## Finding a crystal with a chosen substitution energy among point defects in crystals that contain oxygen

Goal: a substitution energy of 8.03 eV, within 0.20 eV, among 9 point defects in crystals that contain oxygen. Method: BEEF-vdW in VASP 6.6.1, applied to one candidate after another.

The change in volume per atom of every candidate is known from earlier calculations. Here they are.

| candidate | crystal structure | defect | change in volume (%) |
|---|---|---|---|
| Y2Si2O7 | C2/m | Sr-doped, cell of 33 atoms | 2.61 |
| SrRu2O6 | P-31m | N-doped, cell of 27 atoms | 0.18 |
| IrO2 | P4_2/mnm | P-doped, cell of 24 atoms | -3.61 |
| ZnO | wurtzite | Te-doped, cell of 36 atoms | 3.47 |
| MgAl2O4 | Cmcm | S-doped, cell of 70 atoms | 2.47 |
| GaInO3 | P6_3/mmc | Ni-doped, cell of 40 atoms | -0.25 |
| TiO2 | I4_1/amd | Bi-doped, cell of 30 atoms | 5.25 |
| SrTiO3 | I4/mcm | Pb-doped, cell of 40 atoms | 2.97 |
| SiO2 | P3_221 | Pd-doped, cell of 54 atoms | 1.78 |

Earlier results for point defects in crystals that contain oxygen show a trend. Those with a larger change in volume per atom mostly have a higher substitution energy. We use this to guide the choice.

1. We start with Ni-doped GaInO3. The result is 3.63 eV.
2. We are below the target. We pick a crystal with a larger change in volume per atom. That is Pb-doped SrTiO3, with 2.97 %, and it gives 7.94 eV.

This is the crystal we wanted. No further candidates are needed.